The aim is to find the thickness of a hydrogen-capped film with (111) faces at which C (diamond) has an ionisation energy of 3.53 eV, within 0.02 eV. The runs use r2SCAN in VASP. Structure relaxation was done earlier, with PBEsol. The possible settings are 6.2, 10.3, 14.4 and 18.5 Å. Values between them were not calculated.

A first calculation at 18.5 Å yields 3.48 eV. A result that is too low at an extreme setting leaves settings on one side only. The search therefore continued with 10.3 Å. This run gave 3.64 eV. Since the target lies between the values at 10.3 Å and 18.5 Å, the next setting is 14.4 Å. It yields 3.53 eV. This is close enough to the target. The search took three runs in all.